### Crystals that contain magnesium: screening by formation energy

The question considered here is which of 10 crystals that contain magnesium has a formation energy of −1.06 eV/atom, within 0.06 eV/atom. The formation energy is calculated for one candidate at a time with SevenNet-l3i5+D3(BJ) in SevenNet 0.13.0. The volume per atom of each candidate, known from earlier calculations, is listed in the table below.

```json
[
  {"candidate": "MgCdTe2 (I-42d)", "volume per atom (Å³)": 33.81},
  {"candidate": "MgCd3O4 (P-43m)", "volume per atom (Å³)": 15.44},
  {"candidate": "MgCdSn2O6 (R3)", "volume per atom (Å³)": 12.31},
  {"candidate": "MgTiS3 (P4mm)", "volume per atom (Å³)": 23.87},
  {"candidate": "Mg8TeSeS6 (Cm)", "volume per atom (Å³)": 23.83},
  {"candidate": "MgZn3S4 (Pmn2_1)", "volume per atom (Å³)": 20.17},
  {"candidate": "MgZnHgTe3 (C222_1)", "volume per atom (Å³)": 32.05},
  {"candidate": "MgGaInO4 (R3m)", "volume per atom (Å³)": 11.83},
  {"candidate": "MgCd2HgSe4 (Cm)", "volume per atom (Å³)": 28.27},
  {"candidate": "Mg2ZrHfO6 (P4/mmm)", "volume per atom (Å³)": 13.61}
]
```

The selection is guided by a trend found earlier for crystals that contain magnesium: those with a larger volume per atom tend to have a higher formation energy. Starting with MgZnHgTe3, one obtains a formation energy of −0.43 eV/atom. Since the value is too high, MgTiS3 is calculated next, its volume per atom (23.87 Å³) being smaller. The result is −1.11 eV/atom. Its value lies within the tolerance, and this crystal is accordingly the one that was sought. The search required two runs.